Among 9 crystals that contain iron, which one has an elastic constant C12 of 219.62 GPa, within 6.00 GPa? LDA calculations in the unnamed code are run for one candidate at a time.

The table below gives the formation energy of every candidate. These values come from earlier calculations.

```
candidate          formation energy (eV/atom)
La2MnFeO6 (Fm-3m)                      -2.838
MnFe (CsCl type)                        0.093
Mn2FeNi (P4/mmm)                       -0.022
FePd (CsCl type)                        0.174
FeCo (CsCl type)                        0.023
FeNiPt2 (P4/mmm)                       -0.151
LiFeSeS (P3m1)                         -0.569
AlFe7 (I4/mmm)                         -0.110
Mn4FeCo3 (P4/mmm)                       0.118
```

The choice follows a trend seen in earlier results for crystals that contain iron. There, a higher formation energy mostly means a higher elastic constant C12. LiFeSeS is calculated first. It gives 98.94 GPa. This is too low. The next candidate is FePd, whose formation energy is higher, at 0.174 eV/atom. It gives 242.00 GPa. By a straight line through the two latest results, the target lies near a formation energy of 0.058 eV/atom. MnFe is closest among the rest, at 0.093 eV/atom, and gives 249.01 GPa. MnFe goes against the rule of thumb. Its result is further from the target. The formation energy alone does not decide. The search continues. With the result above the target, we turn to a lower formation energy. The candidate FeNiPt2 has a formation energy of -0.151 eV/atom and gives 213.89 GPa. That matches 219.62 GPa. Search done after four runs.